Here we search 13 crystals that contain platinum for one with a maximum atomic spin moment of 3.1 μB, accepting a deviation of 0.1 μB. The calculations, made one candidate at a time, use rSCAN in VASP. These calculations start from crystal structures that had been relaxed with PBE. For each candidate, the density of states near the Fermi level is known from earlier calculations and is shown below.

\begin{tabular}{lrr}
\hline
candidate & structure & DOS within 0.2 eV of the Fermi level (states/eV per atom) \\
\hline
Fe2Co3Pt3 & P-4m2 & 0.621 \\
FeCoPt2 & Cmmm & 0.639 \\
Ni2PdPt & P4mm & 0.956 \\
MnFeNi3Pt3 & P4mm & 0.526 \\
Fe3Co2Pt & Cmmm & 0.691 \\
FeNi2Pt & P4mm & 1.040 \\
Co4PdPt & R-3m & 0.943 \\
MnPt3 & Cu3Au type & 0.727 \\
MnNi6Pt & P4/mmm & 1.043 \\
NiAgPt2 & P4/mmm & 0.750 \\
CoNi2Pt & P4mm & 1.135 \\
Co2NiPt & I4/mmm & 0.774 \\
Ni4PdPt & R-3m & 1.430 \\
\hline
\end{tabular}

Within crystals that contain platinum, earlier results show that the maximum atomic spin moment is mostly smaller when the density of states near the Fermi level is higher. This observation guides the choice that follows.

The first candidate is NiAgPt2, with a calculated maximum atomic spin moment of 0.9 μB.

Because this is too low, the next run is for MnFeNi3Pt3, a crystal with a lower density of states near the Fermi level (0.526 states/eV per atom). It yields 3.9 μB.

A linear estimate from the last two results suggests a density of states near the Fermi level of roughly 0.586 states/eV per atom. Among those left, Fe2Co3Pt3 is the nearest, at 0.621 states/eV per atom. Its result is 3.3 μB.

If we draw a straight line through the last two results, we expect the target near a density of states near the Fermi level of 0.653 states/eV per atom. The closest remaining crystal is FeCoPt2 (0.639 states/eV per atom), which yields 3.3 μB.

We are above the target, so we look for a higher density of states near the Fermi level. The choice falls on Fe3Co2Pt, with 0.691 states/eV per atom, which gives 3.1 μB.

Its value matches the target of 3.1 μB within the tolerance, so this crystal is the one we sought.